Task: find the share of Se replaced by S at which the formation energy of WSe2 (single layer) reached -0.800 eV/atom, within 0.010 eV/atom. Calculations were run with PET-MAD-S 1.6 in UPET. We could run the calculations at 0, 25, 50, 75 and 100 %, and at no other settings.

A first calculation at 75 % gave -0.740 eV/atom.

Since the value was too high and one run gave no direction, the next run was placed at 100 %. Result: -0.794 eV/atom.

That met the target within the tolerance. The search was closed after two runs.